Target: Debye temperature equal to 303.99 K within 6.00 K, among 11 crystals that contain cadmium. Method PET-OMAD-S, code UPET 0.3.1, one candidate per run. Known beforehand for each candidate is its mean atomic mass:

| candidate | structure | mean atomic mass (u) |
|---|---|---|
| Zn5CdTe2Se3S | Cm | 80.3 |
| Cs2CdPbBr6 | P4/mmm | 106.5 |
| MgCd3SeS3 | R3m | 67.1 |
| CdSnSb2 | I-42d | 118.7 |
| CdGeAs2 | I-42d | 83.7 |
| MgCdGe2O6 | Pmn2_1 | 37.8 |
| Sc2ZnCd | Heusler | 66.9 |
| CdSn2Se2S | P3m1 | 90.0 |
| CdF2 | fluorite | 50.1 |
| Cd2SnS3 | P-3m1 | 73.3 |
| CdHgTeS | Pmm2 | 118.2 |

For crystals that contain cadmium, previous results show a trend: higher mean atomic mass, mostly lower Debye temperature. The choice of candidates follows it.

First candidate: MgCdGe2O6, with a Debye temperature of 625.41 K.

Too high, so next a crystal with a higher mean atomic mass: Cs2CdPbBr6 (106.5 u), which gives 138.73 K.

Linear estimate from the last two points: mean atomic mass about 83.2 u. Nearest candidate left: CdGeAs2 at 83.7 u. Result: 246.97 K.

Fitting a line through the last two results gives a mean atomic mass of roughly 71.7 u. Of the remaining crystals, Cd2SnS3 comes closest with 73.3 u, and gives 268.47 K.

From a straight-line estimate the target should lie at a mean atomic mass of about 56.1 u. Next is CdF2 (50.1 u), giving 301.22 K.

This crystal meets the target within the tolerance. Total: five runs.